# Searching among films with (010) faces for a target ionisation energy

The task is to find, among 10 films with (010) faces, a crystal whose ionisation energy is 5.9 eV to within 0.1 eV. Candidates are computed one by one with HSE06@PBE in GPAW 26.7.0. The geometries used here come from an earlier relaxation with PBE.

From earlier calculations, the candidates have these values of band gap:

```
candidate         crystal structure    film  band gap (eV)
BaCl2(010)                     Pnma   4.7 Å          7.091
GeSnO4(010)                    Cmmm  10.0 Å          2.221
NaAlO2(010)                  Pna2_1   3.5 Å          4.191
Al3AsP2(010)                   Imm2  11.8 Å          1.767
Ge2TeS(010)                      Cm   6.0 Å          1.248
ZnCd3Te2Se2(010)                 Cm   6.6 Å          2.185
Si2N2O(010)                  Cmc2_1   8.3 Å          4.415
TeO2(010)                P2_12_12_1  10.2 Å          4.138
AlGa2N3(010)                   Imm2   9.5 Å          3.184
ZrO2(010)                    Pca2_1  10.2 Å          5.019
```

Among films with (010) faces, a larger band gap has mostly gone together with a higher ionisation energy in earlier results, and we use this to choose. For the first candidate, BaCl2(010), the calculation gives 8.9 eV. The result lies above the target. We therefore move to GeSnO4(010), with a smaller band gap of 2.221 eV, and obtain 8.5 eV. Too high. The next candidate, Ge2TeS(010), has a smaller band gap (1.248 eV) and gives 5.3 eV. Fitting a straight line to the last two results gives a band gap of about 1.430 eV for the target. The best match left is Al3AsP2(010), with 1.767 eV, and it gives 5.9 eV. The calculation for Al3AsP2(010) gives 5.9 eV, which is within the tolerance. The search took four runs.